Which of 13 crystals of space group P4_2/mnm has a density of 4.6 g/cm³, within 0.2 g/cm³? To answer this, candidates are calculated one after another with SevenNet-l3i5 in SevenNet 0.13.0. The candidates and their known mean atomic masses are listed in the table.

```
candidate  mean atomic mass (u)
TaO2                      70.98
Na3AuO3                   44.85
MgSb2O6                   40.42
Ta                       180.95
VO2                       27.65
MoO2                      42.65
CuBi2O6                   64.17
K2Zn6O7                   38.83
HgBi2O6                   79.39
SiO2                      20.03
BeO                       12.51
ZrO2                      41.07
Ga3Co                     67.03
```

For crystals of space group P4_2/mnm, earlier results show that a higher mean atomic mass mostly goes with a higher density, and the choice of candidates followed this trend.

We start with HgBi2O6, which gives a density of 8.8 g/cm³. Too high, so a crystal with a lower mean atomic mass is tried: SiO2, at 20.03 u, which gives 4.1 g/cm³. A linear estimate from the last two results points to a mean atomic mass of about 26.34 u. The closest remaining candidate is VO2, with 27.65 u, which gives 4.5 g/cm³. This crystal meets the target within the tolerance, which ended the search after three runs.